The aim is a mean nearest-neighbour distance of 2.3499 Å (tolerance 0.0020 Å) for In2Cu2TeS3 (C2), to be reached by varying the pressure. Calculations use PBEsol in GPAW. The accessible settings are restricted to 0, 1, 2, 3 and 4 GPa.

Starting from 3 GPa, the calculation gives 2.3404 Å. 1 GPa is chosen next because the value is too low and pressure usually brings the atoms closer together. This run gives 2.3615 Å. A straight line through the last two runs reaches the target at about 2.1 GPa. The nearest available setting, 2 GPa, gives 2.3507 Å. The search is complete after three runs, since this value matches the target within the tolerance.